# The volume per atom of Zr2Ta3NbN3 (Cm) as a function of biaxial strain in the (001) plane

The goal is a volume per atom of 14.44 Å³ for Zr2Ta3NbN3 (Cm), within 0.01 Å³. We vary the biaxial strain in the (001) plane and calculate with PET-OMat-S in UPET. Calculations are available only at 0, +0.5, +1 and +1.5 %.

The first run, at +0.5 %, gives 14.35 Å³. The current result is too low. It is known that stretching a crystal usually gives it more volume. The search therefore moves to +1.5 %, which gives 14.51 Å³. A straight line through the last two runs reaches the target at about +1.06 %. The nearest available setting is +1 %. It gives 14.43 Å³. The result lies within the tolerance. The search ends after three runs.